## Tuning the pressure to reach a chosen lattice parameter a in GePbO2 (Cm)

Which pressure brings the lattice parameter a of GePbO2 (Cm) to 4.9563 Å? We accept anything within 0.0040 Å. To find out, we run rev-vdW-DF2 in VASP. There are runs at 0, 0.5, 1 and 2 GPa. Those are the only settings we can use.

The search begins at 0 GPa, which gives 4.9750 Å.

The value came out too high. What we know is that pressure usually shortens the lattice parameters. So 0.5 GPa is the sensible next step. It gives 4.9575 Å.

This is close enough to 4.9563 Å. We are done, after two runs.